# Adjusting biaxial strain in the (001) plane to reach a target density in HgI2 (P4_2/nmc)

The aim is to find the biaxial strain in the (001) plane that brings the density of HgI2 (P4_2/nmc) to 6.227 g/cm³, within a tolerance of 0.007 g/cm³. The calculations are carried out with PBE+D3(BJ) in Quantum ESPRESSO 7.5. Only the settings -2.4, -1.2, 0, +1.2 and +2.4 % were available for the calculations.

The first run, at 0 %, gave 6.283 g/cm³. The present result is too high, and because stretching a crystal usually lowers its density, the appropriate side of the range is clear. The next run, at +1.2 %, returned 6.243 g/cm³.

The result moved towards the target without reaching it. A run further on, at +2.4 %, gave 6.210 g/cm³. No available setting gives a result within the tolerance. The two settings on either side of the target of 6.227 g/cm³ are +1.2 % and +2.4 %, and the closer of them is +1.2 %, which gave 6.243 g/cm³. Linear interpolation between their results indicates a setting of about +1.8 %.